Search among crystals that contain carbon for a given band gap

The question is which of 8 crystals that contain carbon has a band gap of 4.61 eV, within 0.20 eV. I calculate the band gap with HSE12s in the unnamed plane-wave code, one candidate at a time. All structures used here had already been relaxed with HSE06+D3. For each candidate I already have the mean atomic mass:

```
candidate   structure  mean atomic mass (u)
H4SeCN2       P-42_1m                  15.4
Te2C             Pbcn                  89.1
H2C9S2I2N2        P-1                  26.8
CS2              Pbcn                  25.4
CO2              Pbcn                  14.7
H4CN2O        P-42_1m                   7.5
H4CSN2        P-42_1m                   9.5
Se2C             Pbcn                  56.7
```

Earlier results for crystals that contain carbon show that those with a higher mean atomic mass mostly have a smaller band gap. This relation guides the choice among the candidates.

First run: H4CN2O, giving 6.82 eV.

That is too high, so the next candidate should have a higher mean atomic mass. I chose H2C9S2I2N2, whose mean atomic mass is 26.8 u. It gives 2.16 eV.

A linear estimate from the last two results points to a mean atomic mass near 16.7 u. The closest remaining crystal is H4SeCN2, at 15.4 u, which gives 4.53 eV.

This is the crystal I was looking for, so the search ends here.